Finding the pressure that gives Cd4SeS3 (P3m1) the wanted density

Which pressure gives Cd4SeS3 (P3m1) a density of 4.961 g/cm³, within 0.030 g/cm³? Calculations with PET-OMat-S in UPET 0.3.1 settle this. The workflow accepts only 0, 2, 4 and 8 GPa as settings, so the answer has to come from this list.

We start at 0 GPa and get 4.791 g/cm³. So far the result is too low. We know that pressure raises the density, so the next run uses 4 GPa and gives 5.125 g/cm³. A straight line through the last two points meets the target at roughly 2.0 GPa. At 2 GPa, the nearest setting, we get 4.968 g/cm³. This lies within the tolerance, so the search stops here after three runs.